Calculations with PBE0@PBE in GPAW were used to find the biaxial strain in the (001) plane giving Hg3Bi2S2Cl8 (C2/m) a minimum direct gap of 4.833 eV, within 0.010 eV. Relaxation of the structures had been done with r2SCAN+D3(BJ), ahead of the calculations listed here. No runs were possible between or beyond the listed settings, which were -3, -2, -1 and 0 %.

The first run, at -2 %, gave 4.992 eV.
The result exceeded the target, but a single run gave no direction. A second run at -3 % gave 5.028 eV.
Since the last step went the wrong way, -1 %, on the opposite side, was tried next. It gave 4.950 eV.
The last step had gone the right way but not far enough, so the next run was made further on, at 0 %. It gave 4.837 eV.
With this the target was reached within the tolerance. The search took four runs in total.

All runs described above are listed below in the order in which they were made.

```
strain (%)  minimum direct gap (eV)
-2                            4.992
-3                            5.028
-1                            4.950
0                             4.837
```